A series of PBE calculations with VASP 6.6.1 was used to identify the share of Si replaced by Hf at which the mean nearest-neighbour distance of Si3SnO8 (C2/m) comes to 2.0878 Å, within 0.0100 Å. Calculations are available only at the following settings: 0, 33.3, 66.7 and 100 %.

The first run, at 0 %, gives 1.8178 Å. The first run used the extreme setting and returned a value that was too low. This left settings on a single side of it, of which 33.3 % was tried next. The result was 1.8355 Å. The value approached the target but did not reach it. A run further along, at 66.7 %, gives 1.9238 Å.

Continuing in the same direction, the calculation at 100 % gives 2.0920 Å. With the target of 2.0878 Å reproduced within the tolerance, the search is complete. Interpolation between the calculated points places the exact value of 2.0878 Å near 99.2 %.